**Finding the biaxial strain in the (001) plane that gives ZrSi4GeN8 (Pm) a chosen effective electron mass**

Which biaxial strain in the (001) plane gives ZrSi4GeN8 (Pm) an effective electron mass of 0.849 mₑ, within 0.020 mₑ? Runs with PBE in Quantum ESPRESSO settle it. The available settings are -3.6, -2.4, -1.2 and 0 %, and no others can be run.

First run: -2.4 %, result 0.981 mₑ. The result is too high, and a single run cannot tell which way to move. At -1.2 % it is 0.845 mₑ. This is within the tolerance of the target, so the search ends.